Using LAMMPS 22 Jul 2025 with MEAM, we search for the biaxial strain in the (0001) plane that brings the mean nearest-neighbour distance of AlN (wurtzite) to 1.897 Å within 0.001 Å. Only the settings 0, +1.5, +3 and +4.5 % are admissible for the calculations.

A first calculation at 0 % returns 1.893 Å. +1.5 % is chosen next because the value is too low and stretching a crystal usually moves its atoms apart. This run gives 1.896 Å. After two runs, +1.5 % satisfies the target with a value of 1.896 Å.